This entry searches 13 crystals of space group R3 for a formation energy of -1.8910 eV/atom, allowing a deviation of 0.0800 eV/atom. Each candidate is calculated separately with PBEsol in GPAW. The volume per atom of each candidate, known from earlier calculations, is listed in the table below.

\begin{tabular}{lr}
\hline
candidate & volume per atom (Å³) \\
\hline
Ti2MnSnO6 & 11.3 \\
Al2RuBiO6 & 10.5 \\
YScAl2O6 & 10.6 \\
TiCdSb2S6 & 22.1 \\
CdCoSn2O6 & 12.0 \\
ScFe2BiO6 & 11.0 \\
Al3BiO6 & 10.1 \\
FeNiBi2O6 & 11.4 \\
ZrTiZn2O6 & 11.3 \\
AlFeBi2S6 & 21.0 \\
Cd6TeSeS4 & 26.5 \\
Li2WSnTe6 & 28.9 \\
CsKSnH6O6 & 11.3 \\
\hline
\end{tabular}

The choice follows a trend seen in earlier results for crystals of space group R3, in which a larger volume per atom mostly goes with a higher formation energy. CdCoSn2O6 is calculated first and gives -1.3466 eV/atom. Being too high, this result points to a crystal with a smaller volume per atom. The choice falls on Al3BiO6 (10.1 Å³), which yields -2.4839 eV/atom. A straight line through the last two results places the target at a volume per atom of about 11.1 Å³. Of the remaining candidates, ScFe2BiO6 comes nearest (11.0 Å³), and it gives -1.7640 eV/atom. The value lies above the target. The search therefore turns to Al2RuBiO6, whose volume per atom of 10.5 Å³ is smaller, and obtains -1.8856 eV/atom. This crystal is the one sought, and the search concludes after four runs.